We searched for the pressure that brings the lattice parameter a of Al3Ga2P5 (I-4m2) to 3.833 Å within 0.004 Å, using PBE in VASP. The calculations are limited to 0, 1.5, 3, 4.5 and 6 GPa.

At 0 GPa, the starting value is 3.896 Å. 1.5 GPa is run next, because the value is too high and pressure usually shortens the lattice parameters. It gives 3.873 Å. From a straight line through the last two runs, the estimate is 4.1 GPa. The run at 4.5 GPa, nearest to it, gives 3.831 Å. This lies close enough to the target of 3.833 Å, and the search is complete after three runs.